## Elastic constant C12 of crystals that contain aluminium: search for a set value

Target: an elastic constant C12 of 32 GPa within 3 GPa. Candidates: 11 crystals that contain aluminium. Calculations: optB88-vdW, CP2K, one at a time.

Formation energy of the candidates, from earlier calculations:

```
candidate           formation energy (eV/atom)
Al2Ge2Te5 (P-3m1)                      -0.2828
LiAlS2 (R-3m)                          -1.4911
Al2SbAs (R3m)                          -0.4216
AlRu (CsCl type)                       -0.6298
AlInSbAs (P3m1)                        -0.2627
AlIn2Sb2As (I-4m2)                     -0.1946
AlGaBi2 (I-42d)                        -0.0155
InAlN2 (P3m1)                          -0.7678
AlGaInSb3 (P3m1)                       -0.1727
AlGaInAs3 (P3m1)                       -0.3628
AlGaBi2 (P3m1)                         -0.0016
```

Earlier results for crystals that contain aluminium show that those with a higher formation energy mostly have a lower elastic constant C12. This guides the choice among the candidates.

First candidate: AlRu, with an elastic constant C12 of 144 GPa.

Since the last result is too high, the next candidate has a higher formation energy: AlGaBi2 (P3m1), at -0.0016 eV/atom, giving 26 GPa.

The last two results, joined by a straight line, place the target near a formation energy of -0.0335 eV/atom. AlGaBi2 (I-42d), with -0.0155 eV/atom, comes nearest and gives 27 GPa.

Too low. Next candidate, lower in formation energy: AlGaInSb3 (-0.1727 eV/atom), with 26 GPa.

Against the rule of thumb, AlGaInSb3 moved the result away from the target. Formation energy alone does not decide, and the search goes on. Since the last result is too low, the next candidate has a lower formation energy: AlInSbAs, at -0.2627 eV/atom, giving 34 GPa.

The target is 32 GPa, and this crystal meets it. Total: five runs.